Using VASP 6.6.1 with PBEsol, we search for the biaxial strain in the (100) plane giving CoCuAu2 (C2/m) a mean nearest-neighbour distance of 2.6487 Å, within 0.0006 Å. We can run at -1, 0, +1 and +2 % only.

Starting at 0 %, the calculation yields 2.6564 Å.

That is too high, and one run does not show which way to go, so a second run follows at +1 %. It gives 2.6526 Å.

Next, a linear estimate: about +2.0 %. The nearest available setting is +2 %, and it gives 2.6484 Å.

The target of 2.6487 Å is thus met within the tolerance after three runs.